The question was which of 13 crystals of 5 elements has a Debye temperature of 154.9 K, within 10.0 K. I calculated the Debye temperature one candidate at a time with PET-OMat-S in UPET. Earlier calculations already give the volume per atom of every candidate, listed below.

| candidate | structure | volume per atom (Å³) |
|---|---|---|
| Ni2PtRuSi2Ge2 | Pm | 14.21 |
| ScAlGa2In2N6 | Cm | 13.40 |
| Y4Sc2InBN8 | Pm | 14.15 |
| In12BiSb2As3P6 | P1 | 29.89 |
| CoNi2PdSi2Ge2 | Pm | 13.54 |
| GaAgHg2SeS3 | Cm | 25.37 |
| ZnCdCu4Pb2Te8 | Amm2 | 31.04 |
| Li2AlInSeS3 | P1 | 22.53 |
| CaScBiTe2Se2 | P2/m | 30.71 |
| YSc2Ga2InN6 | Cm | 11.89 |
| Al4Cu2AsPSe4 | C222 | 22.14 |
| Al2GaInSbAs3 | Pm | 26.63 |
| MnFe2CoNi6Pd6 | I4mm | 12.89 |

The guide here was a trend from earlier results for crystals of 5 elements, in which a larger volume per atom mostly comes with a lower Debye temperature. The first candidate was Li2AlInSeS3, and its Debye temperature came out as 295.9 K. That is too high, so the next candidate needed a larger volume per atom: ZnCdCu4Pb2Te8, with 31.04 Å³. It gave 156.9 K. Since this is within the tolerance, this crystal is the answer, found after two runs.